Which pressure puts the lattice parameter b of TiSi2GeO8 (P-1) where I want it

Question for this entry: at which pressure does the lattice parameter b of TiSi2GeO8 (P-1) come to 5.153 Å (within 0.005 Å)? I answer it with PBEsol runs in VASP 6.6.1. For this, I am restricted to runs at 0, 4, 8, 12 and 16 GPa.

The first run, at 16 GPa, gives 5.043 Å. So far the result is too low. I know that pressure usually shortens the lattice parameters, so the next setting to try was 12 GPa. It gave 5.069 Å.

The last two runs, joined by a straight line, point to about -0.9 GPa. The closest I can take is 0 GPa, which gives 5.152 Å. This is within tolerance, so the search ends after three runs.